Screening crystals that contain selenium for a set value of band gap

This search runs through 12 crystals that contain selenium to find a band gap of 1.45 eV, allowing 0.07 eV. Calculations with PBEsol+D3 in SIESTA are done for one crystal at a time. The crystal structures were relaxed beforehand with PBE.

The table gives the known mean atomic mass for every candidate.

\begin{tabular}{lrr}
\hline
candidate & structure & mean atomic mass (u) \\
\hline
MgZn4SeS4 & R3m & 49 \\
Mg6SeS5 & P3m1 & 32 \\
MgCd2SeS2 & P3m1 & 65 \\
Hg6SeS5 & P3m1 & 120 \\
Zn4Te3Se & R3m & 90 \\
MgCd4Se5 & R3m & 87 \\
Cd6SeS5 & P3m1 & 76 \\
Be3Cd3Se5S & P3m1 & 66 \\
MgZn3Se2S2 & P3m1 & 55 \\
ZnCdTeSe & Pm & 96 \\
InCuSe2 & I-42d & 84 \\
Zn6SeS5 & P3m1 & 53 \\
\hline
\end{tabular}

In earlier results for crystals that contain selenium, the mean atomic mass and the band gap mostly move in opposite directions: a higher mean atomic mass comes with a smaller band gap. The search uses this.

The calculation for InCuSe2, the first candidate, yields 0.00 eV. This is too low, so a crystal with a lower mean atomic mass is next: Mg6SeS5, with 32 u. It gives 2.65 eV. The last two results, taken on a straight line, point to a mean atomic mass near 56 u. The next candidate is therefore MgZn3Se2S2, at 55 u, which gives 1.55 eV. The result exceeds the target. The next candidate should have a higher mean atomic mass, and MgCd2SeS2, at 65 u, is chosen. It yields 1.41 eV. This crystal fulfils the condition. The search ends after four runs.